**The volume per atom of Sr6ZnRu2O12 (C2/m) as a function of pressure, with a search for a target value**

The question is which pressure brings the volume per atom of Sr6ZnRu2O12 (C2/m) to 13.2 Å³ within 0.1 Å³. I calculate this with PBE in GPAW 26.7.0. I could only run the calculations at 0, 3, 6 and 9 GPa.

At 0 GPa, the first result is 14.1 Å³. The last result was too high. Since pressure lowers the volume per atom, the target lies toward 6 GPa, and that run gave 13.4 Å³. A linear estimate gives about 7.7 GPa. The nearest setting to that is 9 GPa, where the result is 13.2 Å³. This falls within the tolerance, so I ended the search.